A search of crystals of space group P3m1 for a specified mean nearest-neighbour distance

We search among 10 crystals of space group P3m1 for a crystal with a mean nearest-neighbour distance of 2.19 Å, within 0.03 Å. We calculate the mean nearest-neighbour distance for one candidate at a time with PBEsol in VASP. The candidates and their known mean atomic mass are as follows.

| candidate | mean atomic mass (u) |
|---|---|
| WMo7N8 | 60.47 |
| Zn2SeS | 60.45 |
| LiCuBrCl | 46.46 |
| FeCoO2 | 36.69 |
| ZrTiN2 | 41.78 |
| CaGaAgSb2 | 92.24 |
| InTlN2 | 86.80 |
| Li2Ga2HgAs | 71.47 |
| YAuTe2 | 135.27 |
| B8PN7 | 13.47 |

For crystals of space group P3m1, a higher mean atomic mass mostly goes with a larger mean nearest-neighbour distance in earlier results. We use this trend to choose the next candidate. The first candidate is FeCoO2, whose mean nearest-neighbour distance comes out at 2.10 Å. This is too low, so we turn to a crystal with a higher mean atomic mass: LiCuBrCl, with a mean atomic mass of 46.46 u, gives 2.36 Å. A straight line through the last two results puts the target at a mean atomic mass of about 40.07 u. Of the remaining candidates, ZrTiN2 comes closest (41.78 u) and gives 2.18 Å. The value matches the target of 2.19 Å within the tolerance, so this crystal ends the search after three runs.